The target here is a volume per atom of 11.93 Å³ for ZnO (zinc blende), accepted within 0.01 Å³. Runs at different values of the biaxial strain in the (001) plane are calculated with PBEsol in VASP 6.6.1 until one meets it. No run can be made at settings other than -2, -1, 0, +1 and +2 %.

At +1 %, the first calculation gives 11.89 Å³. So far the value is too low. It is known that stretching a crystal usually gives it more volume, and this points to +2 % as the next setting. The run there returns 11.93 Å³. With this result inside the tolerance, the workflow stops, having used two runs in total.